Target: an effective electron mass of 0.19 mₑ, within 0.02 mₑ, for one of 11 crystals that contain gallium. Calculations are done one at a time with r2SCAN+D3(BJ)-ATM in the unnamed code.

The table below gives the minimum direct gap of the candidates as found in earlier calculations.

| candidate | structure | minimum direct gap (eV) |
|---|---|---|
| AlGa2As2P | P3m1 | 1.524 |
| YGa3O6 | R3 | 3.931 |
| GaInS2 | P-6m2 | 1.565 |
| GaAlSb2 | P3m1 | 0.560 |
| Ga5SbAs4 | Imm2 | 0.598 |
| GaAuF4 | Cmmm | 0.835 |
| Li2GaInO4 | C2/m | 3.831 |
| SrAlGaSe4 | P4/nbm | 2.619 |
| GaIn5N6 | P31m | 0.317 |
| GaS | P6_3mc | 2.270 |
| GaInS2 | R3m | 1.490 |

Earlier results for crystals that contain gallium show that those with a larger minimum direct gap mostly have a larger effective electron mass. This guides the choice.

First candidate: Li2GaInO4, with an effective electron mass of 0.38 mₑ. Since the value is too high, a crystal with a smaller minimum direct gap is chosen next. This is SrAlGaSe4, with 2.619 eV, and it gives 0.33 mₑ. The result is above target. Next comes AlGa2As2P, whose minimum direct gap is smaller at 1.524 eV, and it gives 0.13 mₑ. The last two results, joined by a straight line, point to a minimum direct gap of about 1.853 eV. Taking GaInS2 (P-6m2), at 1.565 eV, gives 0.20 mₑ. This is the crystal that was looked for, so the search stops here.